### Searching films with (110) faces for one with the wanted net spin moment per atom

Among 9 films with (110) faces, the aim was to find one whose net spin moment per atom is 1.16 μB, give or take 0.08 μB. Each candidate was calculated in turn with PBE, using Quantum ESPRESSO 7.5. These calculations start from structures relaxed earlier with PBEsol. Earlier calculations already give us the density of states near the Fermi level for every candidate, listed here:

| candidate | crystal structure | film | DOS within 0.2 eV of the Fermi level (states/eV per atom) |
|---|---|---|---|
| MnPtSb(110) | half-Heusler | 10.9 Å | 0.368 |
| CoPt(110) | – | 11 Å, Pt at the surface | 1.256 |
| FeNiPt2(110) | Pmmm | 8.6 Å | 1.060 |
| FeRh(110) | – | 10 Å, Fe at the surface | 0.820 |
| FeCo(110) | – | 10 Å, Fe at the surface | 0.616 |
| CoPt2Mo(110) | – | 8 Å, Mo at the surface | 0.971 |
| NiRh4(110) | – | 13 Å, Ni at the surface | 1.560 |
| FePt(110) | P4/mmm | 11.4 Å | 0.802 |
| Co5Pd2(110) | – | 9 Å, Pd at the surface | 1.076 |

Earlier results for films with (110) faces show that those with a higher density of states near the Fermi level mostly have a smaller net spin moment per atom, and I used that to guide the choice.

FeRh(110) was calculated first and gave a net spin moment per atom of 2.12 μB. Since the result is above the target, I picked CoPt(110), whose density of states near the Fermi level is higher, at 1.256 states/eV per atom. It came out at 1.16 μB. This crystal fits the target, so no further candidates needed checking.